My goal was a volume per atom of 23.092 Å³ for Al2InAs2P (I-4m2), within 0.030 Å³, by adjusting the pressure. I did the calculations in VASP at the r2SCAN level. I can't choose the setting freely. The runs can be done at 0, 0.5, 1 and 2 GPa and at no other values.

My first run, at 0 GPa, gave 23.702 Å³.
The last result was too high, and since pressure lowers the volume per atom, 0.5 GPa was the sensible next setting. That run gave 23.546 Å³.
A linear estimate from the two latest runs gives about 1.96 GPa. The nearest available setting is 2 GPa, and there the result was 23.106 Å³.
Close enough to the target, so I stopped here.